**Screening crystals of space group Imm2 by minimum direct gap**

This part records a search among 11 crystals of space group Imm2 for a minimum direct gap of 0.5 eV, within 0.1 eV. Each candidate was calculated on its own with LDA in GPAW 26.7.0. Before these calculations, the crystal structures were relaxed with r2SCAN.

I already had the mean atomic mass of each candidate. The list follows.

| candidate | mean atomic mass (u) |
|---|---|
| Zn2HgSe2S | 87 |
| Ga2InAs2P | 73 |
| Ga2BAs2P | 55 |
| ZnCd2Te3 | 112 |
| Al2GaSbP2 | 51 |
| LaYAl2O6 | 38 |
| SiGe5 | 65 |
| Zn2BeSe2S | 55 |
| AlGa2As3 | 65 |
| Sc2GeTe3Se | 89 |
| LaAl2BiO6 | 50 |

I chose candidates using a trend from earlier results for crystals of space group Imm2. Within this group, a higher mean atomic mass is mostly accompanied by a smaller minimum direct gap.

The search began with Ga2InAs2P, which gave a minimum direct gap of 0.3 eV. That is too low, so I moved to a crystal with a lower mean atomic mass: SiGe5, at 65 u. It gave 0.3 eV. The result was below the target, so the next run was Ga2BAs2P, with its lower mean atomic mass of 55 u. It gave 0.6 eV. That matches the target of 0.5 eV within the tolerance, which makes this crystal the one sought. The search took three runs.